Among 10 crystals of space group P-3m1, we look for a minimum direct gap of 3.775 eV. Anything within 0.100 eV will do. The minimum direct gap comes from optB88-vdW calculations in VASP 6.6.1, done for one candidate after another. The structures used here were not relaxed with the same method. They had been relaxed with PBEsol first.

Below is the known mean atomic mass of each candidate.

| candidate | mean atomic mass (u) |
|---|---|
| Ce2HfO6 | 62 |
| Ce2ZrO6 | 52 |
| Ce2TiO6 | 47 |
| KNaSeO4 | 29 |
| Cs4AuRhC4 | 88 |
| ScInAg2O4 | 55 |
| HfSiO4 | 45 |
| NaLi2H3 | 7 |
| ZrSiO4 | 31 |
| Mg3Te2S | 60 |

Here a rule from crystals of space group P-3m1 helps. As the mean atomic mass goes up, the minimum direct gap mostly goes down in these crystals. We choose accordingly. We begin with Cs4AuRhC4. Its calculated minimum direct gap is 0.780 eV. With the result below the target, the search moved to ZrSiO4, whose mean atomic mass is lower at 31 u, and obtained 3.733 eV. So this is the crystal that matches the target of 3.775 eV. The search ends.